# Search over biaxial strain in the (001) plane for a target density of Ga3InN4 (P-4m2)

The question addressed is at which biaxial strain in the (001) plane the density of Ga3InN4 (P-4m2) reaches 6.477 g/cm³, within 0.010 g/cm³. This is answered by PBEsol calculations in Quantum ESPRESSO. Runs are possible at -1.2, 0, +1.2 and +2.4 % and at no other settings.

A first run was made at 0 %, giving 6.410 g/cm³. With the value so far being too low, the search is moved towards −1.2 %, because stretching a crystal usually lowers its density. This run gives 6.480 g/cm³.

The result lies within the tolerance of the target, and no further runs are made. In total, two runs were required. The setting that would give exactly 6.477 g/cm³ is estimated at about −1.15 % by interpolation between the runs.